The task is to find the share of S replaced by Te at which Cd4SeS3 (Cm) has a mean nearest-neighbour distance of 2.60 Å, within 0.01 Å. The calculations use r2SCAN in VASP. Runs are possible only at 0, 33.3, 66.7 and 100 %.

The first run is at 66.7 % and gives 2.66 Å.
This is too high. One run does not show which way to go, so a second run follows at 100 %. It gives 2.75 Å.
Joined by a straight line, the last two runs reach the target at about 44 %. So the next run is at 33.3 %, the nearest setting available. It gives 2.60 Å.
This is within the tolerance. The search ends.